Finding the pressure at which NiSi2 (fluorite) reaches a given lattice parameter a

At which pressure would the lattice parameter a of NiSi2 (fluorite) come to 5.413 Å, within 0.003 Å? This was determined by PBE calculations in GPAW 26.7.0. Calculations could be carried out only at 0, 1.5, 3 and 4.5 GPa.

At 0 GPa, the first run gave 5.452 Å. The current value was too high, and pressure usually shortens the lattice parameters. Accordingly, 1.5 GPa was chosen as the next setting. Its run gave 5.433 Å.

From the last two runs, a linear estimate placed the target near 3.1 GPa. The nearest available setting, 3 GPa, gave 5.415 Å. With the result within the tolerance around the target of 5.413 Å, the search was complete after three runs.

The runs are tabulated below in the order in which they were performed.

| pressure (GPa) | a (Å) |
|---|---|
| 0 | 5.452 |
| 1.5 | 5.433 |
| 3 | 5.415 |